Among 11 crystals that contain barium, a crystal with a minimum direct gap of 2.57 eV, within 0.10 eV, was sought. Candidates were calculated one after another using LDA in VASP. For each candidate, formation energy was available from earlier calculations and is shown here.

```
candidate	formation energy (eV/atom)
BaSrHf2O6 (Fm-3m)	-3.781
BaCaPt3O8 (R3m)	-1.644
BaCaSn2O6 (Pm)	-2.545
BaCaTi2O6 (Fm-3m)	-3.505
BaSr2Zn3O6 (C2)	-2.401
Ba2Bi2Se5 (P-3m1)	-1.059
Ba3Sn2 (P4_32_12)	-0.752
BaSrTe2O6 (Pm)	-2.243
BaSrZrHfO6 (Pmmm)	-3.729
BaCa2Sn3O9 (P4/mmm)	-2.535
BaSeS (Cc)	-1.458
```

For crystals that contain barium, earlier results indicated that minimum direct gap mostly fell as formation energy rose, with a higher formation energy giving a smaller minimum direct gap. Candidates were chosen accordingly.

Ba3Sn2 was calculated first and gave 0.59 eV.

Being too low, the value called for a crystal with a lower formation energy. BaCa2Sn3O9, at -2.535 eV/atom, was chosen and gave 2.53 eV.

The tolerance was met with this crystal, and the search ended.